We search for the strain along [010] under uniaxial stress that brings the volume per atom of CoNiPdSi6 (Imm2) to 13.602 Å³ ± 0.004 Å³, using r2SCAN in VASP 6.6.1. Only -1.6, -0.8, 0, +0.8 and +1.6 % can be used as settings for the runs.

The search begins at 0 %, with a result of 13.642 Å³.
The current value is too high. It is known that stretching a crystal usually gives it more volume. Accordingly, −0.8 % comes next and yields 13.620 Å³.
A straight line through the last two results puts the target near −1.45 %. We run the nearest available setting, −1.6 %, and get 13.600 Å³.
The tolerance is met, and the search concludes.